Finding the biaxial strain in the (001) plane that gives FeCoB (Ima2) a desired density

The aim here is to find the biaxial strain in the (001) plane at which FeCoB (Ima2) has a density of 7.821 g/cm³ to within 0.010 g/cm³. We address this with MACE-MPA-0 in MACE. Runs are available at -0.75, 0, +0.75 and +1.5 % and at no other settings.

At 0 %, the starting point, the result is 7.907 g/cm³.

The value so far is too high. Since stretching a crystal usually lowers its density, the next run moved to +1.5 %, which gave 7.747 g/cm³.

A straight line through the last two runs reaches the target at about +0.81 %. The nearest available setting is +0.75 %, which gives 7.826 g/cm³.

This is close enough to 7.821 g/cm³ to satisfy the tolerance, and the search stops at this point.